I search 11 crystals of two elements for a minimum direct gap of 3.4 eV, allowing 0.3 eV. One candidate at a time, I compute the minimum direct gap with PBE0@PBE in GPAW. I took the crystal structures from earlier relaxations with PBE. Known in advance is the mean atomic mass of each candidate, as follows.

```
candidate  structure  mean atomic mass (u)
YF3             Pnma                  36.5
InP             R-3m                  72.9
SiO2              Cm                  20.0
SiO2            P2_1                  20.0
BiS2            C2/m                  91.0
Au2O3           Fdd2                  88.4
HfO2        fluorite                  70.2
AlN         wurtzite                  20.5
SiGe            C2/m                  50.4
BP          wurtzite                  20.9
Nb2O5           Pbam                  38.0
```

Among crystals of two elements, a higher mean atomic mass has mostly gone with a smaller minimum direct gap in earlier results, and this guides my choice.

1. I begin with SiO2 (P2_1) and get a minimum direct gap of 8.1 eV.
2. To bring the value down I need a higher mean atomic mass, so I calculate HfO2 (70.2 u) and find 6.3 eV.
3. The result is above the target. Next I try BiS2, whose mean atomic mass is higher (91.0 u), and obtain 2.6 eV.
4. I draw a straight line through the last two results. It meets the target at a mean atomic mass near 86.5 u, so I take Au2O3, with 88.4 u, and get 3.3 eV.

This crystal meets the requirement, and the search ends.